In this example we want to find the biaxial strain in the (010) plane at which the strain normal to the plane of Sc7InN8 (C2/m) comes to 0.36 %, within 0.05 %. We answer this with calculations using r2SCAN+D3(BJ)-ATM in the unnamed plane-wave code. Only -1, -0.5, +0.5 and +1 % are available as settings for the runs, and any answer must be chosen from among them.

We begin with a first run at +0.5 %, which gives -0.24 %. Because the current value is too low, we need to push it the other way. Here a basic physical fact helps: a crystal that is stretched in a plane usually gets thinner across it. Following it, we choose -1 % and obtain 0.50 %.

The last two runs define a straight line that crosses the target at around -0.72 %. At -0.5 %, the closest setting to that, the result is 0.25 %. The search stops at this point because the target 0.36 % falls between the results of the neighbouring settings -1 % and -0.5 %, and both lie outside the tolerance. The closer one is -0.5 %, giving 0.25 %. Interpolating along a straight line between the two results places the target at about -0.72 %.